The search covers 12 crystals of space group C2/m. For each candidate, VASP 6.6.1 calculates the maximum zone-centre phonon frequency without LO shift with PBEsol. The target is 638.0 cm⁻¹, with a tolerance of 30.0 cm⁻¹. Earlier calculations give the mean nearest-neighbour distance for every candidate. They are listed below.

| candidate | mean nearest-neighbour distance (Å) |
|---|---|
| CaMgC2N4 | 1.5004 |
| Lu2Si2O7 | 1.7345 |
| NaTi2BiO6 | 1.9359 |
| Sc2AlIn2N5 | 2.1737 |
| Li2VMoO4 | 2.0272 |
| Na7LiO4 | 2.1484 |
| Mg3CdF8 | 2.0047 |
| ScInN2 | 2.2605 |
| Mg2As2O7 | 1.7658 |
| K2LaAlTe4 | 3.0647 |
| TaAs2 | 2.5952 |
| Hg3Sn | 3.0490 |

Earlier results for crystals of space group C2/m show that those with a larger mean nearest-neighbour distance mostly have a lower maximum zone-centre phonon frequency without LO shift. This guides the choice of candidates.

Candidate one is NaTi2BiO6. It yields 846.1 cm⁻¹.

The target is lower than this result. The next choice is Na7LiO4, whose mean nearest-neighbour distance is larger, at 2.1484 Å. It gives 793.0 cm⁻¹.

A straight line through the last two results puts the target at a mean nearest-neighbour distance of about 2.7687 Å. Among the remaining candidates, TaAs2 comes nearest, at 2.5952 Å. It gives 280.5 cm⁻¹.

Fitting a straight line to the last two results gives a mean nearest-neighbour distance of about 2.2835 Å. Of the candidates left, ScInN2 is closest, with 2.2605 Å. It yields 593.1 cm⁻¹.

The last two results define a straight line in mean nearest-neighbour distance. This line meets the target near 2.2124 Å. Sc2AlIn2N5 is nearest to that, at 2.1737 Å, and gives 625.7 cm⁻¹.

Its result matches the target of 638.0 cm⁻¹ within the tolerance. This crystal is the one sought.